We look among 10 crystals of space group P2/m for one with a volume per atom of 12.12 Å³, within 0.30 Å³. The volume per atom is calculated for one candidate at a time, with PBE in VASP 6.6.1.

The table lists the mean atomic mass of each candidate, which is already known.

```
candidate,mean atomic mass (u)
HfTi2MoC4,52
SnPbP2,97
Hf3GeO8,61
MnMo3N4,50
Fe3Pt,91
ZnFe6Sn,65
V9Cr3B8,35
Hf2TiWN4,81
TaMo7,107
HfTi2NbN4,53
```

In earlier results for crystals of space group P2/m, a larger volume per atom mostly comes with a higher mean atomic mass. Candidates are chosen with this in mind.

1. A first calculation, for MnMo3N4, gives 9.65 Å³.
2. Since the value is too low, we try Hf3GeO8. Its mean atomic mass of 61 u is higher. The result is 11.99 Å³.

This crystal is the one sought, and the search stops.